For Ti2Si3C5 (P3m1), the pressure is sought at which the lattice parameter a amounts to 3.077 Å, with a tolerance of 0.004 Å. Calculations with PBEsol in Quantum ESPRESSO serve to find it. The settings open to calculation are restricted to 0, 5, 10 and 20 GPa.

A value of 3.119 Å results from the first run, at 10 GPa.

Because the current result is too high and pressure usually shortens the lattice parameters, the search proceeds to 20 GPa. The value found there is 3.079 Å.

At 20 GPa, a value of 3.079 Å is obtained, which meets the target. In all, two runs were required.